**Candidates for a given longitudinal speed of sound among crystals that contain potassium**

Among 9 crystals that contain potassium, a crystal with a longitudinal speed of sound of 3.73 km/s, within 0.10 km/s, is sought. Candidates are calculated one after the other with r2SCAN in the unnamed code. Values of volume per atom from earlier calculations are given below for each candidate.

```
candidate	structure	volume per atom (Å³)
KNaAl2Te4	I422	31.17
K3NaSe2O8	P-3m1	15.78
Cs2Rb3KBr6	Cmmm	36.51
Rb2KNb3O9	P3m1	13.47
KNbO3	R3m	13.01
K3NaS2O8	P-3m1	14.45
KClO3	R3m	16.19
KMnF3	cubic perovskite	14.57
KLaHf2O6	Fm-3m	13.88
```

The selection is guided by a trend seen in earlier results for crystals that contain potassium: where the volume per atom is larger, the longitudinal speed of sound is mostly lower. A first calculation was made for KMnF3, giving 5.76 km/s. Since the result was too high, KNaAl2Te4 was chosen next for its larger volume per atom of 31.17 Å³. A value of 3.09 km/s was obtained. The value is too low. The search moves to a smaller volume per atom. For KClO3, with 16.19 Å³, the result is 3.73 km/s. Since this crystal meets the target, it is taken as the result of the search, which required three runs.